Target: a mean nearest-neighbour distance of 2.460 Å, within 0.010 Å, among 11 crystals that contain selenium. Each candidate is calculated separately with PET-MAD-S 1.6 in UPET 0.3.1.

The mean atomic mass of each candidate is already known:

| candidate | structure | mean atomic mass (u) |
|---|---|---|
| Cd4TeSe2S | Pmm2 | 96 |
| Zn3HgSe4 | Cm | 89 |
| Zr2SeC | R-3m | 68 |
| Mg2Cu4Se3S3 | P3m1 | 53 |
| NaScSe2O6 | Pnma | 32 |
| ZnAg2SnSe3S | Cm | 84 |
| Cu6TeSe5 | P3m1 | 75 |
| Al4Cd2Se5S3 | Cm | 59 |
| ZnPb2TeSe2 | I4/mmm | 128 |
| ZnPbSeS | P3m1 | 96 |
| ZnSnTeSe | P3m1 | 98 |

In earlier results for crystals that contain selenium, mean atomic mass and mean nearest-neighbour distance mostly rise together, with a higher mean atomic mass corresponding to a larger mean nearest-neighbour distance. Candidates are chosen accordingly.

First, NaScSe2O6 is calculated, giving 1.813 Å. Since the result falls short of the target, the search turns to ZnSnTeSe, whose mean atomic mass is higher, at 98 u. Its result is 2.647 Å. A straight line through the previous two results gives a mean atomic mass of about 83 u for the target. Next is ZnAg2SnSe3S (84 u), the nearest remaining, with 2.453 Å. The target of 2.460 Å is met by ZnAg2SnSe3S, at 2.453 Å. Total: three runs.